The task is to find which of 15 films with (10-10) faces has an ionisation energy of 5.35 eV, within 0.06 eV. The ionisation energy is calculated with PBE in the unnamed code, one candidate at a time. Earlier calculations give the band gap of every candidate. These values are collected in the following table.

```
candidate,crystal structure,film,band gap (eV)
AlInCu2O4(10-10),P-3m1,5.4 Å,0.594
Na3LiI4(10-10),R-3m,3.9 Å,2.926
LaCuO2(10-10),R-3m,6.7 Å,0.200
In6SbAs2P3(10-10),P31m,13.0 Å,0.737
MgTe(10-10),NiAs type,7.3 Å,1.535
Zn4CdO5(10-10),–,"14 Å, Cd at the surface",0.442
Mg6Te2SeS3(10-10),P31m,12.8 Å,2.549
AlAs(10-10),wurtzite,10.4 Å,1.573
KBiS2(10-10),R-3m,4.8 Å,0.522
Mg2Zn3SnSe3S3(10-10),P31m,6.0 Å,1.373
CdTe(10-10),wurtzite,8.1 Å,1.384
Zn3Cd3TeSe3S2(10-10),P31m,12.6 Å,1.520
AlP(10-10),wurtzite,13.5 Å,1.764
AlN(10-10),wurtzite,10.8 Å,2.626
Sc2InN3(10-10),P-3m1,11.1 Å,0.312
```

For films with (10-10) faces, previous results indicate that the band gap and the ionisation energy tend to rise together, those with a larger band gap mostly having a higher ionisation energy. We use this to pick candidates.

1. First we calculate AlN(10-10), which gives 5.63 eV.
2. The result lies above the target. We therefore turn to a crystal with a smaller band gap, namely Mg6Te2SeS3(10-10) (2.549 eV), and obtain 5.95 eV.
3. Against expectation, Mg6Te2SeS3(10-10) ends up further from the target. The band gap is a guide, not a law, and the search continues. To bring the value down, we move to a smaller band gap and take AlP(10-10), at 1.764 eV. The calculation gives 5.69 eV.
4. Joining the last two results by a straight line, we expect the target at a band gap of about 0.737 eV. Among those left, In6SbAs2P3(10-10) (0.737 eV) is nearest and gives 4.93 eV.
5. The two latest results, taken on a straight line, point to a band gap of roughly 1.305 eV. We choose Mg2Zn3SnSe3S3(10-10), whose band gap of 1.373 eV is the nearest remaining, and obtain 4.97 eV.
6. To bring the value up, we move to a larger band gap and take AlAs(10-10), at 1.573 eV. The calculation gives 5.34 eV.

With this, the crystal that matches the target of 5.35 eV has been found.